Using PET-MAD-S 1.6+D3(BJ) in UPET, I calculated the volume per atom for one candidate at a time, to find which of 9 crystals of three elements reaches 29.5 Å³ within 0.9 Å³.

For all candidates the mean atomic mass was already available, as follows:

```
candidate         mean atomic mass (u)
AlBN2 (R3m)                         16
Bi4TeSe5 (R3m)                     136
Cd2SeS (Pmn2_1)                     84
Bi2Te2Se (R-3m)                    150
ScInN2 (P-4m2)                      47
SnSiO4 (P2_1/c)                     35
W2TeS3 (P-6m2)                      99
ZnCd5Te6 (R3)                      116
ZrGeTe4 (Cmc2_1)                   112
```

Among crystals of three elements, a higher mean atomic mass has mostly gone together with a larger volume per atom in earlier results, and this guided the search. I began with ZnCd5Te6, whose volume per atom came out as 33.3 Å³. That is too high, so I took a crystal with a lower mean atomic mass next: W2TeS3, with a mean atomic mass of 99 u. It gave 19.5 Å³. A linear estimate from the last two results gives a mean atomic mass of about 111 u. The closest remaining candidate is ZrGeTe4, with 112 u, which gave 29.5 Å³. This is the crystal sought. The search took three runs in total.